At which thickness of a film with (11-20) faces does ZnHgSe2 (R3m) reach an electron affinity of 4.368 eV, within 0.030 eV? This is determined by calculations with PBEsol in VASP. Calculations are available only at 4.1, 6.2, 8.3 and 10.4 Å.

Starting value: 3.953 eV at 4.1 Å. Result of the first run, at an extreme setting: too low. Settings on one side are therefore excluded, and 6.2 Å is run next. It gives 4.355 eV. The result matches 4.368 eV within the tolerance. The search ends after two runs.